We want to find the share of Nb replaced by V at which NbB2 (P6/mmm) has a maximum zone-centre vibration frequency of 861.64 cm⁻¹, to within 9.00 cm⁻¹. The calculations are done with PET-OMAD-S in UPET. For this question, only the settings 0, 33.3, 66.7 and 100 % are open to us in the runs.

Run 1 is made at 0 %. Result: 764.51 cm⁻¹. Because the opening run was made at an extreme setting and already gave a value that is too low, the search can only move in one direction. We continue with 66.7 %, which yields 935.30 cm⁻¹.

The last two runs, joined by a straight line, point to roughly 38 %. At 33.3 %, the nearest setting available, the result is 858.80 cm⁻¹. The target is reached within the tolerance after three runs, and the search is complete.